This search looked for a crystal among 8 crystals that contain bismuth whose bulk modulus was 104 GPa to within 3 GPa. Each candidate was calculated separately with PET-OMAD-S in UPET.

Earlier calculations had already given volume per atom for every candidate. These values are listed below.

\begin{tabular}{lrr}
\hline
candidate & structure & volume per atom (Å³) \\
\hline
MgCuBi & half-Heusler & 21.17 \\
MgHfBi2 & R-3m & 26.57 \\
Li4Mg4Bi3As & P-43m & 23.96 \\
SrBiAsS6 & P312 & 25.16 \\
AlGaBi2 & P4/mmm & 24.82 \\
RhBi & NiAs type & 20.55 \\
TlBiTeSe & C2/m & 30.92 \\
Sc2BiSbS4 & C2 & 23.36 \\
\hline
\end{tabular}

For crystals that contain bismuth, earlier results indicated that bulk modulus mostly fell as volume per atom rose, with a larger volume per atom giving a lower bulk modulus. Candidates were chosen accordingly.

The search began with Li4Mg4Bi3As, whose bulk modulus came out as 35 GPa. Since the last result fell short of the target, RhBi was tried next, as its volume per atom of 20.55 Å³ was smaller. It gave 126 GPa. A straight line through the last two results gave about 21.37 Å³ for the volume per atom at the target. The candidate left closest to this was MgCuBi, at 21.17 Å³, and it gave 59 GPa. Outcome of the search: no match. Following the results and the rule used to choose candidates, the volume per atom of the wanted crystal was expected to lie between 20.55 Å³ and 21.17 Å³. No untried candidate was in that window. The closest value, 126 GPa, came from RhBi.